The aim is to find the strain along [111] under uniaxial stress at which the mean nearest-neighbour distance of Si3N4 (I-43d) equals 1.7447 Å to within 0.0002 Å. I use r2SCAN calculations carried out with the unnamed code. I could only run calculations at -2, -1, 0, +1 and +2 %, so the answer is restricted to these settings.

A first calculation at +1 % results in 1.7442 Å. At this point my result was too low. It is known that stretching a crystal usually moves its atoms apart, so the next setting I chose was +2 %, and it yielded 1.7447 Å. This matches the target of 1.7447 Å within the tolerance, so I stopped the search after two runs.